PBEsol calculations in Quantum ESPRESSO 7.5, one candidate at a time, seek an ionisation energy of 5.97 eV (within 0.10 eV) among 11 films with (0001) faces. For each candidate, the band gap from earlier calculations is as follows.

| candidate | crystal structure | film | band gap (eV) |
|---|---|---|---|
| Ga2O3(0001) | R-3c | 4.5 Å | 2.433 |
| MgSnO3(0001) | R-3 | 9.4 Å | 3.023 |
| CdSnO3(0001) | R-3 | 5.0 Å | 1.983 |
| Rb3Sb(0001) | P6_3/mmc | 11.1 Å | 0.286 |
| LaCl3(0001) | P6_3/m | 10.8 Å | 3.929 |
| Al2S3(0001) | R-3c | 5.4 Å | 1.971 |
| AlGa3O6(0001) | – | 9 Å, Al at the surface | 3.119 |
| Si(0001) | P6_3/mmc | 12.6 Å, H-capped | 0.607 |
| Al5GaO9(0001) | – | 13 Å, Ga at the surface | 4.016 |
| Bi(0001) | R-3m | 3.9 Å | 0.479 |
| ZnSnO3(0001) | R-3 | 18.7 Å | 1.720 |

Among films with (0001) faces, those with a larger band gap have mostly had a higher ionisation energy in earlier results, and the choice of candidates follows this.

Starting with Si(0001) gives 4.51 eV. Too low, hence a larger band gap. Al2S3(0001), at 1.971 eV, gives 5.96 eV. The value falls inside the tolerance, so the search stops with this crystal.